For KLaTi2O6 (P4/mmm), the share of O replaced by N is sought at which the lattice parameter c equals 7.863 Å within a tolerance of 0.006 Å. The calculations use LDA in VASP. At settings other than 0, 4.17, 8.33 and 16.67 %, no runs could be done.

The search begins at 8.33 %, where the result is 7.821 Å.

This value is too low. Since a single run does not indicate in which direction to proceed, a second run is made at 16.67 %. It gives 7.861 Å.

With this value the tolerance is met, and the search is complete.